This section determines, by LDA calculations in Quantum ESPRESSO 7.5, the biaxial strain in its plane that brings the minimum direct gap of SnO (single layer) to 2.833 eV within 0.005 eV. Only the settings -1, -0.5, 0, +0.5 and +1 % can be computed.

The first run, at 0 %, gives 2.816 eV. Too low. With one point the direction is undetermined, so the next run is at +0.5 %: 2.818 eV.

Right direction, insufficient step. Next run at +1 %: 2.832 eV. The deviation from 2.833 eV is within the tolerance. The search is complete after three runs.